### Which of the crystals that contain barium meets a target density of states near the Fermi level?

This study searches 8 crystals that contain barium for a density of states near the Fermi level of 0.386 states/eV per atom within 0.008 states/eV per atom. Each candidate is evaluated in turn with PBE as implemented in ABINIT.

Previously computed values of the mean nearest-neighbour distance are collected for all candidates in the following table.

```
candidate	structure	mean nearest-neighbour distance (Å)
BaSi2	CdI2 type	2.7390
BaIr2B2	I4/mmm	2.3949
BaGa2B2	I4/mmm	2.4711
BaZn2B2	I4/mmm	2.4280
BaSi2	P6/mmm	2.7774
BaSi2	I4/mmm	2.8678
BaRh2B2	I4/mmm	2.3826
BaTaO3	cubic perovskite	2.2292
```

In the case of crystals that contain barium, earlier work shows that a larger mean nearest-neighbour distance is largely associated with a higher density of states near the Fermi level, and the search is steered accordingly. BaIr2B2 is calculated first and gives 0.256 states/eV per atom. The result is below the target, so BaSi2 (CdI2 type), with a larger mean nearest-neighbour distance of 2.7390 Å, is calculated next and gives 0.334 states/eV per atom. With the value too low, a larger mean nearest-neighbour distance is sought, and BaSi2 (I4/mmm) (2.8678 Å) is selected. It returns 0.386 states/eV per atom. The target is reproduced within the tolerance, and this crystal is accordingly selected.